Using PBEsol in GPAW 26.7.0, we look for the share of Se replaced by S at which SrSe (rock salt) reaches a longitudinal speed of sound of 4.938 km/s, allowing 0.050 km/s either way. Runs can only be done at the following settings: 0, 50, 75 and 100 %.

Our first run is at 100 %, with a result of 5.177 km/s.

The first run already used the setting at one end of the range, and the result came out too high. That leaves only the settings on one side, so the next run uses 75 %, which gives 4.905 km/s. With 4.905 km/s at 75 %, we are within range of 4.938 km/s. The search needed two runs.